A crystal with a set formation energy, chosen from crystals of space group Amm2 that contain molybdenum

The formation energy of 11 crystals of space group Amm2 that contain molybdenum is calculated one by one with PBEsol in GPAW 26.7.0 until one comes within 0.0400 eV/atom of 0.2447 eV/atom.

The following table lists the candidates and their mean atomic masses, which are already known.

| candidate | mean atomic mass (u) |
|---|---|
| Ta2Co11NiMo2 | 78.80 |
| TaWMoP3 | 92.28 |
| WMoSi3Ge | 72.78 |
| ZrMoSi3Ge | 57.34 |
| TaMoSi3Ge | 72.30 |
| TaNbMoP3 | 77.12 |
| Fe3Mo3Sn2 | 86.60 |
| Zr3Ru2MoSi3 | 72.89 |
| WMoSiGe3 | 87.63 |
| Hf2NbMoO8 | 56.15 |
| RhMo7 | 96.82 |

Since earlier results for crystals of space group Amm2 that contain molybdenum show a higher mean atomic mass mostly going with a higher formation energy, the mean atomic mass is used to guide the choice.

The search starts with Ta2Co11NiMo2, which gives a formation energy of -0.1916 eV/atom. With the value too low, a candidate with a higher mean atomic mass follows. Fe3Mo3Sn2, whose mean atomic mass is 86.60 u, gives 0.1405 eV/atom. A straight line through the last two results puts the target at a mean atomic mass of about 89.05 u. Of the candidates left, WMoSiGe3 comes nearest (87.63 u), and it gives -0.2274 eV/atom. For WMoSiGe3, the value moved away from the target. The mean atomic mass is evidently not the only factor, and the search continues. With the value too low, a candidate with a higher mean atomic mass follows. RhMo7, whose mean atomic mass is 96.82 u, gives 0.2296 eV/atom. With this, the search has found the crystal it was looking for after four runs.